Using PET-MAD-S 1.6 in UPET, we calculate the shear modulus of 14 crystals of space group C2 one by one until a value of 105 GPa, within 5 GPa, turns up. From earlier calculations, the volume per atom of each candidate is already known:

\begin{tabular}{lr}
\hline
candidate & volume per atom (Å³) \\
\hline
Ga2In4Sb3P3 & 27.886 \\
ZrTiSi2Ge2 & 16.259 \\
In5As2P3 & 26.759 \\
In4AgAu3I4N4 & 24.295 \\
Ta2Nb2PN3 & 12.152 \\
HfTiN2 & 10.666 \\
Zn2Ga3InTe8 & 31.446 \\
In2B3N5 & 9.267 \\
Ti2WMoSi4Ge4 & 14.378 \\
Al2Ga2SbAs3 & 24.345 \\
TiWBi2O8 & 12.845 \\
ZrTi3Si4Ge4 & 15.556 \\
Cd2Sn2BiSb3 & 35.647 \\
Li2In2SeS3 & 23.627 \\
\hline
\end{tabular}

For crystals of space group C2, earlier results show that the shear modulus is mostly lower where the volume per atom is larger. We let this guide the search. The first candidate is Li2In2SeS3, with a shear modulus of 17 GPa. Because the result is too low, In2B3N5 is calculated next. Its volume per atom of 9.267 Å³ is smaller, and it yields 103 GPa. The value is within the tolerance, so the search ends with this crystal after two runs.